Here the aim is to adjust the biaxial strain in the (010) plane until the band gap of GaInS3 (Cm) comes within 0.009 eV of 0.835 eV. Each run is a calculation with LDA in GPAW. In the present case, a calculation can be run at -0.75, 0, +0.75 and +1.5 % only.

At 0 %, the calculated value is 0.895 eV. This is too high. Since a single run does not tell us in which direction to go, we make a second run at +1.5 %, which gives 0.774 eV. Assuming a straight line through the two most recent points, we expect the target at about +0.74 %. The run at +0.75 %, the nearest available setting, gives 0.836 eV. The value agrees with the target of 0.835 eV within the tolerance, which concludes the search after three runs.